Finding the pressure that gives ZnS (P6_3mc) a chosen mean nearest-neighbour distance

The aim is to find the pressure at which the mean nearest-neighbour distance of ZnS (P6_3mc) reaches 2.2960 Å, within 0.0020 Å. Calculations with Stillinger-Weber in LAMMPS 22 Jul 2025 answer this. Only the settings 0, 2, 4, 6 and 8 GPa are accessible in the calculations.

At 4 GPa, the result is 2.3110 Å.
The last result was too high. The correction follows from the fact that pressure usually brings the atoms closer together. The next run was made at 8 GPa. This gave 2.2926 Å.
The runs at 4 GPa and 8 GPa enclose the target. The intermediate setting 6 GPa gives 2.3010 Å.
The target of 2.2960 Å lies between the results for 6 GPa and 8 GPa. These two settings are neighbours among those available. Neither result lies within the tolerance. The closer of the two is 8 GPa, with 2.2926 Å. A straight line between the two results reaches the target at about 7.2 GPa.